Which of 11 crystals of 5 elements has a band gap of 1.07 eV, within 0.10 eV? The band gap is calculated with optB88-vdW in SIESTA, one candidate at a time. The crystal structures were relaxed beforehand with PBEsol.

Already available for each candidate is its mean atomic mass, as follows.

| candidate | mean atomic mass (u) |
|---|---|
| Al3Ga2InAs4P2 (P1) | 58.07 |
| HfSiGeSnSe8 (P2) | 85.81 |
| BaSrHfTiO6 (Pmmm) | 54.73 |
| HfSiGeSnS8 (P2) | 54.53 |
| Ga3In3SbAs2P3 (Cm) | 76.51 |
| MgAlIn3CdO8 (R3m) | 45.44 |
| Ba2CaTi4PbO12 (I4mm) | 45.27 |
| BaSrHfTiO6 (P4/mmm) | 54.73 |
| Al3Ga2InAs5P (Cm) | 61.73 |
| HfSiGeSnO8 (P2) | 43.83 |
| MgGa3InCdO8 (R3m) | 42.05 |

Earlier results for crystals of 5 elements link mean atomic mass and band gap: where the mean atomic mass is higher, the band gap is mostly smaller. This rule guides the search.

The first calculation, for BaSrHfTiO6 (Pmmm), gives 2.41 eV. The result is too high. Next is Ga3In3SbAs2P3, whose mean atomic mass is higher at 76.51 u, and it gives 0.00 eV. The last two results, joined by a straight line, suggest a mean atomic mass of about 66.84 u. Among the remaining crystals, Al3Ga2InAs5P at 61.73 u is closest. It gives 1.05 eV. Its result matches the target of 1.07 eV within the tolerance, and the search stops after three runs.